Calculations with PET-OMat-S in UPET were run to find the biaxial strain in the (111) plane that brought the volume per atom of GaAs (zinc blende) to 22.943 Å³ within 0.100 Å³. No runs could be made outside the settings -3, -1.5, 0, +1.5 and +3 %.

The starting point was -3 %. The result was 22.731 Å³. Because stretching a crystal usually gives it more volume, and because the value so far was too low, the search continued with 0 %. This run gave 23.821 Å³. The runs at -3 % and 0 % fell on either side of the target. The intermediate setting -1.5 % gave 23.277 Å³. Between the neighbouring settings -3 % and -1.5 % the result crossed 22.943 Å³, but no available setting came within the tolerance. The best result was 22.731 Å³, from -3 %. A linear estimate placed the crossing near -2.4 %.